Finding the share of Ag replaced by Cu that gives ScAg (CsCl type) a chosen volume per atom

Calculations with LDA in Quantum ESPRESSO 7.5 determine the share of Ag replaced by Cu that brings the volume per atom of ScAg (CsCl type) to 17.91 Å³ within 0.10 Å³. Runs are possible only at 0, 25, 50, 75 and 100 %.

At 75 % the value is 16.63 Å³. Too low. One run does not show which way to go, so a second run at 100 %: 15.87 Å³. By a straight line through the last two runs, the target lies at about 33 %. Run at 25 %, the nearest available: 17.97 Å³. That matches 17.91 Å³ within tolerance, and the search stops here, after three runs.